Searching among crystals of space group P6_222 for a given volume per atom

Which of 11 crystals of space group P6_222 has a volume per atom of 25.6 Å³, within 0.5 Å³? The volume per atom is calculated with PET-MAD-S 1.6+D3(BJ) in UPET, one candidate at a time.

Already available for every candidate is its mean atomic mass:

| candidate | mean atomic mass (u) |
|---|---|
| CdTe | 120 |
| SiO2 | 20 |
| ZnSe | 72 |
| CO2 | 15 |
| TiO2 | 27 |
| MoSn2 | 111 |
| ZnS | 49 |
| GeO2 | 35 |
| SnO2 | 50 |
| ZnTe | 96 |
| WSi2 | 80 |

Among crystals of space group P6_222, a higher mean atomic mass has mostly gone with a larger volume per atom in earlier results, and the search uses this.

First run: CdTe, giving 30.7 Å³. Above the target. Next is ZnTe, whose mean atomic mass is lower at 96 u, with a result of 25.4 Å³. This crystal matches the target value 25.6 Å³, so the search stops after two runs.